**The density of Ga8Se5S3 (P3m1) as a function of pressure**

We ask at which pressure the density of Ga8Se5S3 (P3m1) reaches 4.645 g/cm³, within 0.010 g/cm³. r2SCAN+D3(BJ) calculations in the unnamed code answer this. Calculations are available only at 0, 0.5, 1 and 2 GPa.

At 2 GPa, the result is 4.911 g/cm³.

Because pressure raises the density, a result that is too high points to 0.5 GPa. That setting gives 4.728 g/cm³.

A straight line through the last two runs reaches the target at about -0.18 GPa. The nearest available setting is 0 GPa. It gives 4.649 g/cm³.

The tolerance is met, and the search ends here.